Among 13 crystals that contain vanadium, we look for one whose mean nearest-neighbour distance comes to 2.695 Å, allowing 0.030 Å either way. We calculate the mean nearest-neighbour distance with LDA in VASP, one crystal at a time. Before we start, it helps to look at the known mean atomic mass of each candidate, listed below.

```
candidate          mean atomic mass (u)
VB2 (P6/mmm)                         24
TaVCdO6 (P-1)                        49
HfNbV2N4 (P3m1)                      54
VWTe2SeS (P3m1)                     100
V2InO4 (spinel)                      40
Ti2VC3 (Immm)                        30
HfNbV2Se8 (P2/m)                     84
HfVO4 (I-4m2)                        49
VIr3 (Cu3Au type)                   157
VO2 (P4_2/mnm)                       28
VWC2 (Pmm2)                          65
La2ScV (Pmm2)                        93
Ta2Nb3VN6 (P3)                       65
```

Let us use what is already known about crystals that contain vanadium. For these crystals, earlier results show that a higher mean atomic mass mostly comes with a larger mean nearest-neighbour distance, and this helps us decide which candidate to try. We begin the search with V2InO4. The result is 2.030 Å. Too low, so next comes VWTe2SeS with a higher mean atomic mass of 100 u, giving 2.508 Å. Too low. So the next pick has a higher mean atomic mass. VIr3, with 157 u, gives 2.676 Å. This falls within the tolerance, so the search is complete after three runs, and this crystal is our answer.